To find which of 8 crystals with the rutile structure reaches a mean nearest-neighbour distance of 2.1541 Å (within 0.0100 Å), candidates were run one by one with PBE+D4 in CP2K. Known values of mean atomic mass for all candidates are given in the following table.

```
candidate  mean atomic mass (u)
MgH2                       8.77
CaF2                      26.02
MgF2                      20.77
SiO2                      20.03
HgF2                      79.53
ZnF2                      34.46
CdF2                      50.14
LaH2                      46.98
```

Among crystals with the rutile structure, a higher mean atomic mass has mostly gone with a larger mean nearest-neighbour distance in earlier results, and the search uses this as a guide.

First up is SiO2, at 1.7690 Å. That is too low, so a crystal with a higher mean atomic mass is next: HgF2, with a mean atomic mass of 79.53 u. It gives 2.1599 Å. This is the crystal the search was looking for, so it ends here.